The task is to find, among 11 crystals of space group R-3m, one with a Young's modulus of 372.38 GPa, within 10.00 GPa. Candidates are calculated one by one with PBE in VASP. Earlier calculations give the mean nearest-neighbour distance for each candidate. The values are listed below.

| candidate | mean nearest-neighbour distance (Å) |
|---|---|
| PtSn3S8 | 2.489 |
| Sc3AlN4 | 2.196 |
| KBiS2 | 2.959 |
| InCuO2 | 1.942 |
| LiPO2 | 2.129 |
| Sc3InN4 | 2.270 |
| Li4BrCl3 | 2.608 |
| Sc3GaN4 | 2.222 |
| SiC | 1.762 |
| Sb | 2.954 |
| NaAgCl2 | 2.820 |

For crystals of space group R-3m, mean nearest-neighbour distance and Young's modulus mostly move in opposite directions in earlier results. A larger mean nearest-neighbour distance thus points to a lower Young's modulus. This rule is limited to crystals of space group R-3m.

1. Sc3AlN4 is calculated first and gives 351.79 GPa.
2. This is too low. The next candidate should have a smaller mean nearest-neighbour distance. LiPO2, at 2.129 Å, gives 139.26 GPa.
3. The result for LiPO2 moved away from the target, against the rule of thumb. So the mean nearest-neighbour distance is not all that counts. The search continues. Since the result is too low, the next choice is SiC, with a smaller mean nearest-neighbour distance of 1.762 Å. The calculation gives 377.74 GPa.

This is within the tolerance. The search is complete.